The question here is at which biaxial strain in the (001) plane the volume per atom of GaAlAs2 (P-4m2) reaches 24.04 Å³, within 0.04 Å³. We answer it with PBE calculations in CP2K. Runs can only be done at the following settings: -1.6, -0.8, 0, +0.8 and +1.6 %.

We start at 0 % and get 23.84 Å³. So far the result is too low. The physics helps here: stretching a crystal usually gives it more volume. Following that, we go to +0.8 %, which gives 24.05 Å³. This is close enough to the target of 24.04 Å³, which ends the search after two runs. Interpolating between the runs, we would expect exactly 24.04 Å³ at about +0.762 %.